We search among 17 crystals of three elements for one with a maximum zone-centre phonon frequency without LO shift of 184.58 cm⁻¹ within 40.00 cm⁻¹, computing one candidate at a time with SevenNet-l3i5 in SevenNet. Earlier calculations give the volume per atom for every candidate, as the following table shows.

```
candidate  structure  volume per atom (Å³)
ScPO4            I-4                 22.07
CaSiB12       P4/mmm                 10.14
AlNiCu2      Heusler                 12.01
Pb4Sb2O       I4/mmm                 29.33
TaNbO4        P2_1/c                 12.18
MgIrP2           R3m                 20.66
SiGe3C2     P6_3/mmc                 13.23
AlFe3O6           R3                 10.06
InNiAu          P3m1                 17.21
Cu2AgSn2        P3m1                 19.14
CoPdSi      P6_3/mmc                 12.44
ZnCdO2         P-4m2                 14.60
ScVNi2        P4/mmm                 14.12
TaNbN2        P4/mmm                 10.90
KSiB12        P4/mmm                 10.39
Mg4Cu3O7        R-3m                  9.58
Tl6Br5Cl        C2/m                 32.77
```

Among crystals of three elements, a larger volume per atom has mostly gone together with a lower maximum zone-centre phonon frequency without LO shift in earlier results, and the search makes use of this. The search opens with Mg4Cu3O7. Its maximum zone-centre phonon frequency without LO shift is 600.45 cm⁻¹. Since the result is too high, we go to a larger volume per atom: InNiAu, at 17.21 Å³, gives 235.75 cm⁻¹. The last two results define a line that meets the target at a volume per atom of roughly 18.28 Å³. We choose Cu2AgSn2, with 19.14 Å³, and get 157.39 cm⁻¹. With its value inside the tolerance around the target of 184.58 cm⁻¹, this crystal completes the search after three runs.